Finding a chosen band gap among crystals that contain yttrium

Which of 11 crystals that contain yttrium has a band gap of 2.13 eV, within 0.20 eV? The band gap is calculated for one candidate at a time. The calculations use r2SCAN in GPAW.

No calculation is needed for the mean atomic mass. It is known for every candidate, as listed.

```
candidate          mean atomic mass (u)
YSc5N6 (Cmmm)                      33.1
YSi2 (P6/mmm)                      48.4
LaYAl2O6 (R32)                     37.8
Y2NbTe2S (P-3m1)                   93.0
LaYN2 (P4/mmm)                     64.0
YVO4 (I4_1/amd)                    34.0
LaYIn2O6 (P4/mmm)                  55.3
Y2AlBN4 (Cm)                       34.0
Y2Ge2O7 (C2/m)                     39.6
La2YTaO7 (Cmmm)                    60.0
YCu2Pb (Heusler)                  105.8
```

Among crystals that contain yttrium, a higher mean atomic mass mostly goes with a smaller band gap. Earlier results show this. We use it to pick the next candidate.

The search begins with Y2Ge2O7. The band gap is 4.76 eV. This lies above the target. A higher mean atomic mass should help. LaYN2 is taken next, with a mean atomic mass of 64.0 u. The result is 0.00 eV. A straight line through the last two results puts the target at a mean atomic mass of about 53.1 u. Among the crystals left, LaYIn2O6 comes nearest, at 55.3 u. It gives 2.05 eV. This is the crystal we were looking for.